This search targets a mean nearest-neighbour distance of 2.0372 Å (within 0.0010 Å) for YSc2Al3N6 (C2/m), varying the biaxial strain in the (001) plane. All runs use PET-OMAD-S in UPET. Runs can be performed at -2, -1, 0, +1 and +2 %, but not at any intermediate setting.

At 0 %, the first result is 2.0469 Å.
Because stretching a crystal usually moves its atoms apart, a value that is too high points toward -1 %. That run gives 2.0413 Å.
The last two runs suggest, on a straight line, a setting of about -1.7 %. We use -2 % and get 2.0350 Å.
We close the search with -2 % as the best setting, at 2.0350 Å, though it is outside the tolerance. The target of 2.0372 Å lies between the results for the neighbours -2 % and -1 %, and a straight line between them meets it at about -1.7 %.